Using MACE-MPA-0 in MACE, I vary the biaxial strain in the (0001) plane until the volume per atom of SiSnC2 (P3m1) is 12.97 Å³ to within 0.05 Å³. For this, I am restricted to runs at -2.4, -1.2, 0, +1.2 and +2.4 %.

The first run, at 0 %, gives 13.43 Å³.
The current value is too high, and stretching a crystal usually gives it more volume. That points me to -1.2 %, which came out at 13.19 Å³.
A straight line through the last two runs reaches the target at about -2.3 %. The nearest setting available is -2.4 %, which gives 12.95 Å³.
This is within tolerance, so the search ends after three runs.